We want the strain along [001] under uniaxial stress at which Mn2Fe2Ni3Pd (P4mm) has a transverse strain of 0.72 %, give or take 0.07 %. The runs below use PBEsol in VASP. For this one, runs can be done at -1.5, -0.75, +0.75 and +1.5 % and nowhere in between.

The run at −0.75 % is the starting point, and it yields 0.29 %.

The value so far is too low. Since a crystal that is stretched in one direction usually shrinks across it, the next setting to try is −1.5 %, and that gives 0.69 %. That is within the tolerance, so the search stops here.